This entry tracks a search for the share of Cl replaced by Br that brings the density of LiCl (rock salt) to 2.778 g/cm³, within 0.070 g/cm³, using PBE calculations in CP2K. Bear in mind that we can only look at 0, 25, 50, 75 and 100 %, since those are the settings for which runs can be done here.

The search begins at 25 %, which gives 2.434 g/cm³. The value is below the target. With only one point the direction is not yet known, so we tried 75 % next and got 3.110 g/cm³. A straight line through the last two runs reaches the target at about 50 %. The nearest available setting is 50 %, which gives 2.786 g/cm³. This is within the tolerance of the target, so the search stops here after three runs.